Which of these 13 point defects in crystals that contain carbon has a change in volume per atom of 7.58 %, within 0.20 %? To find out, we calculate the change in volume per atom candidate by candidate, with LDA in VASP 6.6.1. The table below summarizes the distance to the site's neighbours of each candidate, taken from earlier calculations.

| candidate | crystal structure | defect | mean distance to neighbours (Å) |
|---|---|---|---|
| TaMoC2 | P-6m2 | Mn-doped, cell of 36 atoms | 2.1724 |
| Ti3Mo3C2N4 | P3m1 | 8.33% O | 2.1405 |
| TiTa2NbC4 | Cmmm | 12.5% Ge | 2.3998 |
| Ti3CN2 | P2_1/m | 25% B | 2.1525 |
| Al3InC3 | P-6m2 | 16.7% N | 2.0225 |
| NbCrAlC | P6_3mc | Cl-doped, cell of 32 atoms | 2.3189 |
| Hf3TiSi2C6 | P31m | B-doped, cell of 36 atoms | 2.0329 |
| TiSi3C4 | P3m1 | N-doped, cell of 32 atoms | 1.9421 |
| Mo3Si5C8 | P3m1 | 4.17% N | 1.9163 |
| HfMoCO | P3m1 | 11.1% Nb | 2.2795 |
| Hf2SnC | P6_3/mmc | B-doped, cell of 32 atoms | 2.2835 |
| HfC | rock salt | 6.25% Nb | 2.2543 |
| TaNb2CN2 | C2 | P-doped, +2.4% biaxial strain in the (100) plane, cell of 24 atoms | 2.3591 |

To choose among the candidates, we use a trend seen in earlier results for point defects in crystals that contain carbon: those with a larger distance to the site's neighbours mostly show a larger change in volume per atom.

The calculation for P-doped TaNb2CN2 comes first and gives 1.98 %.

That lies below the target, so we look for a larger distance to the site's neighbours. The choice is TiTa2NbC4 with 12.5% Ge, whose distance to the site's neighbours is 2.3998 Å, and the result is 7.48 %.

This is close enough to the target, so we have found the crystal in question.